Task: find which of 12 crystals of space group Cmmm has a maximum zone-centre phonon frequency without LO shift of 813.5 cm⁻¹, within 20.0 cm⁻¹. The maximum zone-centre phonon frequency without LO shift is calculated for one candidate at a time with LDA in VASP 6.6.1. From earlier calculations, the candidates have the following values of mean nearest-neighbour distance:

```
candidate,mean nearest-neighbour distance (Å)
TiSi,2.5997
Sc3InN4,2.2143
Al2Co,2.4504
Sc3GaN4,2.1662
Sc3AlN4,2.1506
AgAuPd2,2.7117
VW,2.5995
Mg6ZnCdO8,2.0649
TiW,2.6748
Mg6ZnCdSe8,2.6810
ZrTi3O8,1.9486
GeSnO4,1.9131
```

For crystals of space group Cmmm, the maximum zone-centre phonon frequency without LO shift is mostly lower where the mean nearest-neighbour distance is larger, according to earlier results. The next candidate is chosen on this basis.

The search starts with Sc3GaN4, whose maximum zone-centre phonon frequency without LO shift comes out as 679.9 cm⁻¹. Since the value is too low, the next candidate is GeSnO4, whose mean nearest-neighbour distance is smaller (1.9131 Å). Result: 796.4 cm⁻¹. This crystal is the match, found after two runs.